Searching crystals that contain phosphorus for a target minimum direct gap

Using r2SCAN in the unnamed code, we calculate the minimum direct gap of 12 crystals that contain phosphorus one at a time until we find one that reaches 1.358 eV within 0.070 eV. The geometries entering these calculations come from a prior relaxation with PBE.

The table below lists the mean atomic mass of every candidate, which is known in advance.

| candidate | structure | mean atomic mass (u) |
|---|---|---|
| Al5Sb2P3 | R3m | 47 |
| Ga4InP5 | R3m | 55 |
| Zn3P2 | P4_2/nmc | 52 |
| Mg2Zn2Si4P3N5 | P1 | 28 |
| Ba2GaPO6 | Pmm2 | 47 |
| In3As2P | Imm2 | 88 |
| GaAlP2 | Cm | 40 |
| Ga3InP4 | P3m1 | 56 |
| In2AsP | R3m | 84 |
| InPO3 | R32 | 39 |
| Ga5InAs3P3 | P31m | 65 |
| GaIn5P6 | Cm | 69 |

Among crystals that contain phosphorus, a higher mean atomic mass has mostly gone together with a smaller minimum direct gap in earlier results. We use this trend to decide which candidate to try next.

The search opens with In2AsP, whose calculated minimum direct gap is 0.282 eV. As the last result is too low, we pick Ga4InP5, whose mean atomic mass of 55 u is lower, and find 1.402 eV. The result lies close enough to the target of 1.358 eV, and this crystal is therefore the one sought.